**Candidates for a target band gap among crystals of space group P3_121**

Objective: identify which of 9 crystals of space group P3_121 has a band gap of 2.3 eV, within 0.2 eV. The band gap is calculated with WC in GPAW, one candidate at a time. The crystal structures were relaxed beforehand with a different method, PBEsol. For guidance, the already known mean atomic mass of the candidates is tabulated below.

```
candidate  mean atomic mass (u)
AlPO4                        20
GaPO4                        27
HfO2                         70
BPO4                         18
InPO4                        35
InAsO4                       42
BeF2                         16
Te                          128
ZrO2                         41
```

Among crystals of space group P3_121, mean atomic mass and band gap mostly move in opposite directions in earlier results: a higher mean atomic mass goes with a smaller band gap. The search uses this. First run: ZrO2, giving 4.6 eV. Since the value exceeds the target, InAsO4 is chosen next for its higher mean atomic mass of 42 u. Result: 2.4 eV. This is the crystal sought, and the search ends.